# Adjusting the biaxial strain in the (001) plane to set the band gap of HfTi3O8 (Cm)

The aim here is to find the biaxial strain in the (001) plane at which HfTi3O8 (Cm) has a band gap of 2.014 eV, to within 0.020 eV, using PBE in VASP 6.6.1. Runs are only possible at the following settings: -2.25, -1.5, -0.75 and 0 %.

We start at -0.75 %, which gives 2.189 eV. This is too high, and a single run does not show which way to go, so a second run follows at -2.25 %. It gives 2.428 eV. A linear estimate through the two most recent results points to about +0.35 %. At 0 %, the nearest setting available, we get 2.018 eV. Since this lies within the tolerance, no further runs are needed.